# Finding the biaxial strain in the (0001) plane that gives In4SbP2N (R3m) the right density

The question is which biaxial strain in the (0001) plane gives In4SbP2N (R3m) a density of 5.47 g/cm³, within a tolerance of 0.01 g/cm³. Each step is a calculation with r2SCAN, carried out in VASP 6.6.1. Because runs can only be performed at -0.5, 0, +0.5 and +1 %, the question comes down to choosing among these settings.

The search begins at 0 %, where the result is 5.43 g/cm³. It is known that stretching a crystal usually lowers its density. Since the value found so far is too low, the search shifts accordingly to −0.5 %, where the result is 5.47 g/cm³. That falls inside the tolerance, which brings the search to a close.